Searching crystals that contain indium for a wanted band gap

Our question: which of 13 crystals that contain indium has a band gap of 0.631 eV, within 0.070 eV? We calculate the band gap for one candidate at a time, with r2SCAN+D3(BJ)-ATM in the unnamed code. A note on structures. These were relaxed with r2SCAN before the calculations here.

We already know the mean atomic mass for every candidate. Here it is:

| candidate | structure | mean atomic mass (u) |
|---|---|---|
| In4As2PN | P1 | 81.8 |
| InAgS2 | R-3m | 71.7 |
| Al2In3Sb5 | R3m | 100.7 |
| AlGaIn2P4 | Cm | 56.3 |
| ScIn2Cu3O6 | C2/m | 46.8 |
| Al2In3P5 | R3m | 55.3 |
| GaIn4Sb3As2 | Cm | 104.4 |
| Y4InAgHg2 | R-3m | 122.4 |
| Al2In3As5 | R3m | 77.3 |
| Al2In3N5 | R3m | 46.8 |
| Ga4In3Sb7 | R3m | 105.4 |
| AlInCu2O4 | P-3m1 | 41.6 |
| Al2Ga3InP6 | C2 | 47.0 |

Here a rule from crystals that contain indium helps. As the mean atomic mass goes up, the band gap mostly goes down in these crystals. We choose accordingly.

We begin with Al2Ga3InP6. Its calculated band gap is 1.875 eV.

Too high, so the next pick has a higher mean atomic mass. That is Al2In3Sb5, at 100.7 u, and it comes out at 0.591 eV.

We have found the crystal we were looking for. The search is over.